Value of biaxial strain in the (0001) plane giving a required band gap for Si3SnC4 (P3m1)

Runs with PBE0 in the unnamed code determine at which biaxial strain in the (0001) plane the band gap of Si3SnC4 (P3m1) comes to 2.95 eV, within 0.04 eV. The structures used here were relaxed with PBEsol in advance. The settings open to calculation are -3, -1.5, 0, +1.5 and +3 %, and no others.

First run at 0 %: 2.64 eV.
This is too low, and one run does not show which way to go. A second run at +1.5 % gives 2.82 eV.
A linear estimate through the last two results gives about +2.6 %. Nearest available is +3 %: 2.94 eV.
The result is within the tolerance, and the search stops.